Which strain along [100] under uniaxial stress brings the band gap of TiSn3O8 (Immm) to 1.864 eV, give or take 0.010 eV? The answer comes from PBE calculations in GPAW 26.7.0. At present, the runs are limited to -4.5, -3, -1.5 and 0 %.

At 0 %, the starting run gives 1.792 eV.

With the first run at an extreme setting and a result below the target, there is no room to go further out. The search continues with −1.5 % and obtains 1.866 eV. With the target of 1.864 eV met within the tolerance, the search ends.